**GaInSbP (Pmm2): setting the density by biaxial strain in the (100) plane**

Our goal here: a density of 5.05 g/cm³ for GaInSbP (Pmm2), within 0.01 g/cm³, by choosing the right biaxial strain in the (100) plane. All runs are done with SevenNet-0 in SevenNet 0.13.0. The available settings are -2.4, -1.2, 0, +1.2 and +2.4 %. Nothing in between can be computed.

At 0 %, our first calculation gives 5.00 g/cm³. It helps to remember that stretching a crystal usually lowers its density. Our value is too low, so −1.2 % is the next setting on the right side, and it gives 5.05 g/cm³. The result lies within the tolerance, which completes the search.